**Finding the right biaxial strain in the (001) plane for a chosen Poisson's ratio in Li2CN2 (I4/mmm)**

At which biaxial strain in the (001) plane does the Poisson's ratio of Li2CN2 (I4/mmm) reach 0.383, give or take 0.002? Calculations with PBEsol in Quantum ESPRESSO 7.5 can answer that. Runs are possible at -3, -1.5, 0, +1.5 and +3 %, and at no other settings.

To begin with, a run at 0 % gives 0.365. The value is below the target, and it is not yet clear which way the setting should change. At +1.5 % the result is 0.357. On a straight line through the last two points, the target sits at about -3.4 %. The closest setting available is -3 %, with a result of 0.382. That is close enough, and the search ends.